The 8 candidates are crystals of space group P3m1, and the aim is a density of states near the Fermi level of 0.411 states/eV per atom within 0.005 states/eV per atom. Calculations use LDA in CP2K, one candidate per run. A separate rVV10 relaxation preceded these calculations. Each candidate's mean atomic mass is known from the start. The values are as follows.

```
candidate   mean atomic mass (u)
Si4GeC3                    27.63
GePb4C3                   117.18
AlBAsN                     31.68
ScGaGe2Te5                 99.77
GeSn4C3                    72.94
Si3SnPbC3                  55.77
AlBSbN                     43.39
AlBPN                      20.69
```

Among crystals of space group P3m1, a higher mean atomic mass has mostly gone with a higher density of states near the Fermi level in earlier results. The choice is guided by this. AlBSbN is calculated first. Its density of states near the Fermi level comes out as 0.177 states/eV per atom. The value lies below the target. A higher mean atomic mass is therefore sought, and ScGaGe2Te5, at 99.77 u, gives 0.409 states/eV per atom. With this, a crystal matching the target of 0.411 states/eV per atom is identified. The search ends here.